We wish to determine the biaxial strain in the (0001) plane that brings the band gap of ZnBeS2 (R3m) to 2.89 eV, to within 0.02 eV. The calculations are made in GPAW with PBEsol. The geometry of each crystal was fixed in advance by a relaxation with r2SCAN. The available settings are limited to -1.6, -0.8, 0, +0.8 and +1.6 %, and the answer must be sought among these.

A first calculation is made at +0.8 %. The result is 2.97 eV. So far the result is too high. To find out which direction lowers it, we try +1.6 % and obtain 3.05 eV. A linear estimate from the last two runs places the target near 0.00 %. The closest setting we can use is 0 %, and there the result is 2.89 eV. The result meets the target of 2.89 eV within the tolerance, and no further runs are needed.